The question here is which biaxial strain in the plane normal to [111] gives AlN (zinc blende) a pressure of 4.3 GPa, within 0.4 GPa. I calculated it with r2SCAN in the unnamed code. The only settings available for runs are -2.5, -2.08, -1.67, -1.25, -0.83 and -0.42 %.

The first run, at -1.67 %, gives 6.2 GPa. The result so far is too high. Since stretching a crystal lowers the pressure in it, I moved to -1.25 %, which gives 4.6 GPa. This lies within the tolerance, which ends the search after two runs.